Using PBE in VASP 6.6.1, we look for the biaxial strain in the (100) plane that brings the mean nearest-neighbour distance of ZnAg2PbS4 (I-42m) to 2.4554 Å, with a tolerance of 0.0008 Å. The available settings are limited to -1.2, 0, +1.2 and +2.4 %.

The first run, at 0 %, gives 2.4450 Å. Our current value is too low, and stretching a crystal usually moves its atoms apart. The search therefore moves to +1.2 %, which gives 2.4499 Å. Drawing a straight line through the last two results, we expect the target near +2.5 %. We take the closest available setting, +2.4 %, and get 2.4551 Å. This is close enough to the target, and no further runs are needed.